For WS2 (R3m), the question was which pressure would bring the lattice parameter a to 3.149 Å, within 0.001 Å. Runs with PBE+D3(BJ) in VASP were made to settle it. Calculations were limited to the settings 0, 0.5, 1 and 1.5 GPa.

The first run, at 0.5 GPa, gave 3.153 Å. Given a value that was too high, and given that pressure usually shortens the lattice parameters, the search moved to 1.5 GPa. The calculation returned 3.146 Å. Drawing a straight line through the last two results, we estimated the target at about 1.07 GPa. We ran at 1 GPa, the nearest available setting, and obtained 3.149 Å. The value was within the tolerance of the target, which ended the search.